This section searches 15 crystals of four elements for one with a band gap of 1.34 eV. A deviation of 0.10 eV is allowed. Each candidate is calculated separately with LDA in CP2K 2026.2. Before these calculations, all structures were relaxed with PBEsol.

Each candidate has a known mean atomic mass. These values are given below.

```json
[
  {"candidate": "AlInSbAs (R3m)", "mean atomic mass (u)": 85},
  {"candidate": "Na2CaZnF6 (P4/mmm)", "mean atomic mass (u)": 27},
  {"candidate": "MgZn2CdO4 (Amm2)", "mean atomic mass (u)": 41},
  {"candidate": "AlGaCu2O4 (P-3m1)", "mean atomic mass (u)": 36},
  {"candidate": "Al2GaB2N5 (Cm)", "mean atomic mass (u)": 22},
  {"candidate": "Y2Cr2S3O3 (P-4m2)", "mean atomic mass (u)": 43},
  {"candidate": "AlGa2BN4 (P3m1)", "mean atomic mass (u)": 29},
  {"candidate": "YScGaN3 (P3m1)", "mean atomic mass (u)": 41},
  {"candidate": "Ga2InBi2P (I-4m2)", "mean atomic mass (u)": 117},
  {"candidate": "LaNi2SiGe (I4mm)", "mean atomic mass (u)": 71},
  {"candidate": "Sc4GaInN6 (C2/m)", "mean atomic mass (u)": 37},
  {"candidate": "La2NiGeO6 (P4/mmm)", "mean atomic mass (u)": 51},
  {"candidate": "AlFeCoNi (P4mm)", "mean atomic mass (u)": 50},
  {"candidate": "Sc4AlInN6 (C2/m)", "mean atomic mass (u)": 34},
  {"candidate": "Sc2AlInO6 (P-6m2)", "mean atomic mass (u)": 33}
]
```

We use a trend to guide the search. For crystals of four elements, earlier results link a higher mean atomic mass to a smaller band gap in most cases. The first candidate is Sc4GaInN6. Its band gap comes out as 0.93 eV. This result is too low. So the next candidate should have a lower mean atomic mass. I chose AlGa2BN4, with a mean atomic mass of 29 u. It gives 2.95 eV. The last result is above the target. So I looked for a higher mean atomic mass. AlGaCu2O4 has a mean atomic mass of 36 u and gives 1.28 eV. The target of 1.34 eV is met within the tolerance. The search over crystals took three runs.